**The biaxial strain in the (010) plane that gives GeSnSe2 (Pmn2_1) a chosen density**

At what biaxial strain in the (010) plane does GeSnSe2 (Pmn2_1) have a density of 5.66 g/cm³, within 0.01 g/cm³? rev-vdW-DF2 runs in VASP 6.6.1 are used to find out. At -0.8, 0, +0.8 and +1.6 % a run is possible, and at no other setting.

Run one: +1.6 %, giving 5.59 g/cm³. So far the result is too low, and stretching a crystal usually lowers its density. That points to 0 %, which gives 5.73 g/cm³. The last two results, joined by a straight line, point to about +0.80 %. At +0.8 %, the closest setting, the value is 5.66 g/cm³. Close enough to 5.66 g/cm³. The search stops after three runs.

All runs described above are listed below in the order they were made.

```
strain (%)  density (g/cm³)
1.6                    5.59
0                      5.73
0.8                    5.66
```